**The mean nearest-neighbour distance of crystals that contain oxygen and the search for a target value**

This section identifies which of 9 crystals that contain oxygen has a mean nearest-neighbour distance of 1.8316 Å, within 0.0100 Å. We calculated candidates one by one with HSE06 in the unnamed plane-wave code.

The table lists the mean atomic mass of each candidate, which was already known.

| candidate | structure | mean atomic mass (u) |
|---|---|---|
| Cd2SeO | P-4m2 | 79.9 |
| Sr2PdO3 | Immm | 54.9 |
| Sr2AgSbO6 | I4/m | 50.1 |
| Gd3GaO6 | Cm | 63.7 |
| Ti2Pb2O5 | P4/mmm | 65.6 |
| WO3 | ReO3 type | 58.0 |
| Lu2Si2O7 | C2/m | 47.1 |
| BiFeO3 | R3c | 62.6 |
| La2TiInO6 | R-3 | 53.7 |

We guided the choice by a trend seen in earlier results for crystals that contain oxygen. Those with a higher mean atomic mass mostly show a larger mean nearest-neighbour distance.

Lu2Si2O7 was calculated first. It gives 1.7321 Å. The result falls short of the target. Sr2PdO3, with its higher mean atomic mass of 54.9 u, gives 2.1650 Å. A linear estimate places the target near a mean atomic mass of 48.9 u. The closest remaining candidate is Sr2AgSbO6, with 50.1 u, which gives 2.1054 Å. The search ended without a match. From the results so far and the search rule, the wanted crystal should have a mean atomic mass between 47.1 u and 50.1 u. None of the untried candidates lies in this range. The closest result was that of Lu2Si2O7, with 1.7321 Å.